Finding the biaxial strain in the (001) plane at which CoSi (P2_13) reaches a target density

Which biaxial strain in the (001) plane gives CoSi (P2_13) a density of 6.54 g/cm³, within 0.02 g/cm³? Runs with MACE-MPA-0 in MACE 0.3.16 are carried out until this is settled. Runs are available at 0, +1.2, +2.4 and +3.6 % and at no other settings.

Starting at 0 %, the value comes out as 6.73 g/cm³.

The value obtained so far is too high. Since stretching a crystal usually lowers its density, the next run uses +2.4 %, which gives 6.53 g/cm³.

Since this is within the tolerance, the search is complete.